Finding the strain along [1-100] under uniaxial stress that gives BN (P6_3/mmc) the wanted band gap

The band gap of BN (P6_3/mmc) depends on the strain along [1-100] under uniaxial stress. Target: 5.40 eV, tolerance 0.01 eV. Each run is an HSE06 calculation in Quantum ESPRESSO. Before these calculations, the structures were relaxed with r2SCAN+rVV10. The run grid is fixed at 0, +1.2, +2.4 and +3.6 %. Points between these settings cannot be run.

We begin at 0 % and get 5.48 eV. Too high on the first run, which used an end setting. The remaining settings all lie on one side. Next: +2.4 %. Result: 5.31 eV.

A linear estimate puts the target near +1.1 %. The run at +1.2 %, the nearest available, gives 5.40 eV. The target was 5.40 eV. This result is within the tolerance, so the search stops.